Using PBE in VASP 6.6.1, we calculate the band gap of 11 crystals that contain zinc one by one until we find a band gap of 1.657 eV within 0.100 eV.

The formation energy of every candidate is already known from previous calculations. The values are collected here:

| candidate | formation energy (eV/atom) |
|---|---|
| ZnIn2PbO6 (P-6m2) | -1.16 |
| TiZnO3 (R-3) | -2.39 |
| TaZnO3 (cubic perovskite) | -1.92 |
| ZnNiC2O6 (R-3) | -1.29 |
| Zn6AlSb (R-3m) | 0.11 |
| Mg3ZnIn2 (P-62m) | -0.04 |
| K4ZnP2 (R-3m) | -0.41 |
| Mg2ZnPbTe4 (R3m) | -0.58 |
| Zn4CdS5 (R3m) | -0.75 |
| ZnNi2PdSb4 (P2/m) | -0.24 |
| Ca3Zn2O5 (R-3m) | -2.26 |

In earlier work on crystals that contain zinc, crystals with a higher formation energy mostly had a smaller band gap. We rely on this trend, within crystals that contain zinc, to pick the next candidate.

The first candidate is ZnNi2PdSb4, and its band gap comes out as 0.000 eV.

As the value falls short of the target, the next candidate is chosen with a lower formation energy. This is ZnNiC2O6 (-1.29 eV/atom), which yields 1.662 eV.

We have found the crystal we were looking for, after two runs.